I searched 11 crystals that contain arsenic for one with a band gap of 2.2 eV, allowing 0.2 eV either way. The band gap of each candidate came from a separate HSE06@PBE calculation in GPAW. The structures were not relaxed with the same method. That step had been done with PBEsol beforehand.

What we did know from the start is the mean atomic mass of each crystal:

```
candidate          mean atomic mass (u)
Al6Sb3As2P (P31m)                    59
B3Sb2As (Imm2)                       58
Ag6AsPS6 (R3)                        68
Al2AsP (Pmm2)                        40
AlB2AsP2 (I-4m2)                     31
NaLiAsPN4 (I-4)                      24
La2AsN (P3m1)                        92
NaAsF4 (Cmcm)                        29
K4AgAuSbAs (Cm)                      82
AlInAs2 (R3m)                        73
Ca3As2O8 (R-3m)                      31
```

A helpful pattern from earlier work on crystals that contain arsenic is that those with a higher mean atomic mass mostly have a smaller band gap. We can use that to decide which candidate to try. Starting with K4AgAuSbAs, the calculated band gap is 1.6 eV. The result is below the target. I therefore moved to a crystal with a lower mean atomic mass, namely AlInAs2 (73 u), which gives 1.2 eV. Against expectation, the result for AlInAs2 is further from the target. The mean atomic mass is evidently not the whole story, so the search continues. Since the value falls short, the next candidate is Al6Sb3As2P, whose mean atomic mass of 59 u is lower. The result is 0.9 eV. This time the rule of thumb failed: Al6Sb3As2P ended up further from the target. Clearly there is more to it than the mean atomic mass, but the search continues. Since the value falls short, the next candidate is Al2AsP, whose mean atomic mass of 40 u is lower. The result is 2.1 eV. This crystal is the answer, since its result is within the tolerance of the target.